Which of these 12 crystals that contain magnesium has an effective electron mass of 0.278 mₑ? We accept anything within 0.020 mₑ and check candidates one by one with r2SCAN+rVV10 calculations in VASP. The geometry of each crystal comes from an earlier relaxation with r2SCAN.

Here is the band gap for each candidate, known from earlier calculations:

```
candidate   structure  band gap (eV)
Mg2ZnCd5O8         Cm            0.8
MgPb2SeS2      I4/mmm            1.3
MgHg2Te3        I-4m2            0.5
Mg2ScNbO6      P4/mmm            1.7
MgZnSeS          P3m1            2.3
CsMgI3       P6_3/mmc            3.7
Ba3MgNb2O9      P-3m1            3.3
MgNiO2           R-3m            2.5
Mg2TaN3          C2/m            1.5
MgZnCd2O4      Cmc2_1            1.0
MgMnO2           C2/m            2.2
Mg2ZnCdO4      P4/mmm            0.8
```

For crystals that contain magnesium, earlier results suggest that a larger band gap mostly goes with a larger effective electron mass. That tells us which candidate to try.

Starting with MgNiO2, the effective electron mass is 1.432 mₑ. The result exceeds the target. The next choice, Mg2ZnCd5O8, has a smaller band gap of 0.8 eV and gives 0.180 mₑ. With the value below the target, MgZnCd2O4 is tried next for its larger band gap of 1.0 eV. The result is 0.188 mₑ. This is below the target. The next crystal is MgPb2SeS2, whose band gap of 1.3 eV is larger. It gives 0.275 mₑ. This result is close enough to 0.278 mₑ, which makes it the crystal we were after.